**Exercise: the biaxial strain in the (001) plane that gives Mg2Si (antifluorite) a chosen band gap**

Problem: for Mg2Si (antifluorite), which biaxial strain in the (001) plane brings the band gap to 0.33 eV within 0.01 eV? Each trial is an rSCAN calculation in GPAW 26.7.0. A separate method, r2SCAN, was used to relax the structures first. Only the settings -2.25, -1.5, -0.75 and 0 % can be used for runs.

The first run, at 0 %, gives 0.42 eV.
Since the first run sat at the end of the range and came out too high, the search can move in one direction only. Step: -0.75 %, giving 0.38 eV.
Drawing a straight line through the last two points puts the target near -1.69 %. We run the nearest setting, -1.5 %, and get 0.33 eV.
This matches 0.33 eV within the tolerance, which ends the search.